# Strain along [111] under uniaxial stress needed for a target minimum optical phonon frequency of InP (zinc blende)

For InP (zinc blende), the minimum optical phonon frequency depends on the strain along [111] under uniaxial stress. Runs with PBEsol in Quantum ESPRESSO find the strain along [111] under uniaxial stress that gives 297.3 cm⁻¹, within 0.5 cm⁻¹. Runs are possible only at -2, -1, +1 and +2 %.

Start at +1 %. The run gives 292.4 cm⁻¹. The result lies below the target. A second run at -1 % is needed to find the direction. It gives 297.4 cm⁻¹. This is close enough. The search stops.